## Screening crystals of space group C2/m for a target net spin moment per atom

Aim: among 9 crystals of space group C2/m, find one with a net spin moment per atom of 1.2 μB, within 0.1 μB. Candidates are calculated one by one with PBEsol in GPAW. Each candidate's density of states near the Fermi level, taken from earlier calculations:

<table>
<tr><th>candidate</th><th>DOS within 0.2 eV of the Fermi level (states/eV per atom)</th></tr>
<tr><td>Co3Ni2</td><td>0.97</td></tr>
<tr><td>Fe2PdPt</td><td>0.82</td></tr>
<tr><td>V3Te4</td><td>0.75</td></tr>
<tr><td>TaMnGe4</td><td>0.40</td></tr>
<tr><td>Fe3Ni2Pt</td><td>0.61</td></tr>
<tr><td>FeCo2Pt</td><td>1.20</td></tr>
<tr><td>MnFe6</td><td>1.04</td></tr>
<tr><td>Co3Se4</td><td>0.78</td></tr>
<tr><td>Fe2Ni5</td><td>1.04</td></tr>
</table>

Since a higher density of states near the Fermi level has mostly meant a larger net spin moment per atom for crystals of space group C2/m in earlier results, the next candidate is picked by its density of states near the Fermi level.

The first candidate, FeCo2Pt, gives 1.6 μB. The result is too high. Next comes Fe2Ni5, whose density of states near the Fermi level is lower (1.04 states/eV per atom). It gives 1.2 μB. That matches the target of 1.2 μB, so this is the crystal sought, found after two runs.